Using r2SCAN+D3(BJ) in the unnamed code, we calculate the electron affinity of 12 films with (110) faces one at a time until we find one at 2.874 eV, within 0.100 eV. Earlier calculations already give the band gap for every candidate. These values are collected here.

| candidate | crystal structure | film | band gap (eV) |
|---|---|---|---|
| LaSO(110) | Cmce | 10.7 Å | 2.19 |
| LiZnP(110) | half-Heusler | 10.2 Å | 1.39 |
| ThGeO4(110) | I4_1/amd | 12.8 Å | 4.18 |
| BeSnP2(110) | I-42d | 7.6 Å | 0.91 |
| ScGa2N3(110) | – | 10 Å, Sc at the surface | 1.46 |
| ZnCN2(110) | I-42d | 9.3 Å | 3.61 |
| Sr2SnO4(110) | Cmce | 5.2 Å | 2.68 |
| SnO2(110) | rutile | 10.2 Å | 1.34 |
| HfO2(110) | P2_1/c | 3.6 Å | 4.53 |
| IrO2(110) | I4_1/amd | 5.5 Å | 0.33 |
| GaAlP2(110) | I-42d | 9.6 Å | 1.30 |
| ZnO(110) | P4_2/mnm | 17.6 Å | 1.34 |

Earlier results for films with (110) faces show that those with a larger band gap mostly have a smaller electron affinity. We use this to guide the choice of candidates.

The first candidate is GaAlP2(110), and its electron affinity comes out as 4.460 eV.

Too high. We therefore moved to a larger band gap and took Sr2SnO4(110), with 2.68 eV. It yields 1.959 eV.

The last two results define a straight line that reaches the target at a band gap of about 2.18 eV. Among those left, LaSO(110) is closest (2.19 eV), and its result is 1.610 eV.

Against the rule of thumb, LaSO(110) takes us further from the target. Clearly the band gap is not the only factor. Since the value is too low, we picked SnO2(110), which has a smaller band gap of 1.34 eV. The result is 6.227 eV.

From a linear estimate through the last two points, the target corresponds to a band gap near 1.96 eV. The closest candidate left is ScGa2N3(110), at 1.46 eV, which yields 1.799 eV.

Since the value is too low, we picked LiZnP(110), which has a smaller band gap of 1.39 eV. The result is 2.807 eV.

With this value inside the tolerance, the search is complete and this crystal is the answer.